## Search over uniaxial strain along z for a target pressure of Zr (hcp)

This search looked for the uniaxial strain along z that brought the pressure of Zr (hcp) to -2.3 GPa, within 0.1 GPa, using r2SCAN calculations in the unnamed plane-wave code. Runs were possible only at +0.5, +1, +1.5, +2, +2.5 and +3 %.

The first calculation was done at +1.5 % and gave -1.4 GPa.

At this point the result was too high. It is known that stretching a crystal lowers the pressure in it, so the search moved to +2.5 %. This gave -2.3 GPa. That value was close enough to -2.3 GPa, and the search stopped there, having taken two runs.